Which of 12 crystals of space group Amm2 has a mean nearest-neighbour distance of 2.487 Å, within 0.040 Å? The mean nearest-neighbour distance is calculated with PBE in VASP 6.6.1, one candidate at a time.

The following table gives the known mean atomic mass of each candidate.

```
candidate    mean atomic mass (u)
Ti3Pd2PtGe3                    85
NaBTe2                         72
NbW2O8                         54
K4Ag2AsP                       60
Al4NiCuPt2                     78
Be3CoO4                        19
TiAl4W                         57
TaNb2WMo                      129
TaNb4CN4                       62
BaMgTi2O6                      35
Ga4Bi3As                      123
Cs2Pb2Cl5F                     88
```

Earlier results for crystals of space group Amm2 show that a higher mean atomic mass mostly goes with a larger mean nearest-neighbour distance. This guides the choice of candidates. First candidate: BaMgTi2O6. Its mean nearest-neighbour distance comes out as 1.954 Å. The result lies below the target, so Al4NiCuPt2 is tried next, as its mean atomic mass is higher (78 u). It gives 2.575 Å. The last two results, joined by a straight line, suggest a mean atomic mass of about 72 u. The nearest candidate still available is NaBTe2 at 72 u. It gives 2.423 Å. The search ended without a match. From the results and the search rule, the wanted crystal should have a mean atomic mass between 72 u and 78 u, but no untried candidate falls in that range. The closest result was that of NaBTe2, at 2.423 Å.